### Search among crystals that contain oxygen for a target band gap

The question is which of 13 crystals that contain oxygen has a band gap of 4.4 eV, within 0.2 eV. The band gap is calculated for one candidate at a time with PBE+D3(BJ) in CP2K 2026.2. The crystal structures had been relaxed with PBE before these calculations.

For each candidate, the mean atomic mass is known beforehand. These values are listed here.

| candidate | structure | mean atomic mass (u) |
|---|---|---|
| In2O3 | R-3c | 55.5 |
| Al3InO6 | R3 | 29.2 |
| Mg3ZnO4 | Pmmm | 25.3 |
| Zn3Cd2O5 | R3m | 50.1 |
| Si3GeO8 | Pmmm | 23.7 |
| KSbO3 | R-3 | 41.8 |
| CdCuSn2O6 | R3 | 50.9 |
| ZnO | P6_3mc | 40.7 |
| In2CdO4 | spinel | 58.0 |
| MgAg6O4 | P6_3mc | 66.9 |
| SrSnO3 | Pnma | 50.9 |
| Na2La2Sb2O | Imm2 | 83.3 |
| LiAlSi2O6 | C2/c | 18.6 |

For crystals that contain oxygen, earlier results indicate that the band gap is mostly smaller when the mean atomic mass is higher. This trend was applied when selecting candidates.

First, CdCuSn2O6 is tried, giving 0.0 eV.

The value lies below the target, and a candidate with a lower mean atomic mass is taken: LiAlSi2O6 (18.6 u), which gives 5.4 eV.

Following a straight line through the last two results, a mean atomic mass of about 24.6 u should fit. Mg3ZnO4, with 25.3 u, is the nearest remaining and gives 2.7 eV.

The linear estimate from the last two results is a mean atomic mass of about 21.1 u. The remaining candidate nearest to that is Si3GeO8, at 23.7 u, and it gave 3.6 eV.

Search outcome: no match. According to the guiding rule and the values computed so far, the wanted crystal should have a mean atomic mass in the range 18.6 u to 23.7 u. No candidate left untested falls within this range. The closest value, 3.6 eV, was given by Si3GeO8.